The aim of this numerical experiment is to find the share of Ca replaced by Mg at which the density of CaF2 (fluorite) reaches 3.288 g/cm³, within 0.010 g/cm³, using PBE calculations in GPAW. Within the present set of calculations, the setting can take only the values 0, 25, 50, 75 and 100 %, and values in between are not accessible.

A first calculation at 0 % gives a value of 3.093 g/cm³. The extreme setting used in the first run produced a value that was too low, which leaves only one side of the range open. The run with 50 % follows and gives 3.190 g/cm³. The change moved the value toward the target without reaching it. The next run is therefore made further on, at 75 %, and yields 3.245 g/cm³. Fitting a straight line to the last two results suggests a setting of about 95 %. The run at 100 %, which is closest to this estimate, gives 3.320 g/cm³. The search ends without a setting that satisfies the tolerance. Settings 75 % and 100 % are neighbours and their results enclose the target of 3.288 g/cm³, yet both miss it by more than allowed. Interpolating linearly between them places the target near 89 %, while the closest actual result, 3.320 g/cm³, belongs to 100 %.

The runs described above are listed in the table below in the order in which they were carried out.

```
share replaced (%)  density (g/cm³)
0                             3.093
50                            3.190
75                            3.245
100                           3.320
```